We want the strain along [100] under uniaxial stress at which YScAl2N4 (Pmm2) has a volume per atom of 10.565 Å³, to within 0.010 Å³. To find it we run PBEsol in Quantum ESPRESSO 7.5 at several settings. Only -4.5, -3, -1.5 and 0 % are available as settings for a run.

A first calculation at 0 % yields 10.664 Å³.
The value so far is too high. Since stretching a crystal usually gives it more volume, the next setting to try is -1.5 %, which gives 10.566 Å³.
The result lies within the tolerance, and we stop the search at this point.